### Adjusting number of layers to reach a target band gap in HfSeS (P3m1)

For HfSeS (P3m1), the number of layers is varied until the band gap comes to 1.04 eV within 0.01 eV, with each run calculated by rSCAN in VASP. The crystal structures used here had been relaxed beforehand with PBE+D3(BJ). The available settings are 1, 2, 3 and 4 layers, and runs at settings in between are not possible.

The search begins at 2 layers, which gives 0.95 eV.

As the value is below the target and the direction is not yet known, a run at 4 layers follows. The result is 0.88 eV.

Wrong direction. Turning to the other side, 1 layer gives 1.04 eV.

That is close enough to 1.04 eV, and the search stops after three runs.